The goal is the biaxial strain in the (11-20) plane that brings the volume per atom of Cs4PbCl6 (R-3c) to 39.68 Å³, with a tolerance of 0.05 Å³. The runs use PBE in GPAW 26.7.0. We can run calculations only at -2.4, -1.6, -0.8 and 0 %.

At 0 %, the first calculation yields 40.01 Å³. The current result is too high, and stretching a crystal usually gives it more volume. The next run therefore uses -1.6 % and yields 39.32 Å³.

From a linear estimate on the last two points, the target lies at about -0.77 %. The run at the nearest setting, -0.8 %, gives 39.66 Å³. The result matches the target of 39.68 Å³ within the tolerance, and the search stops after three runs.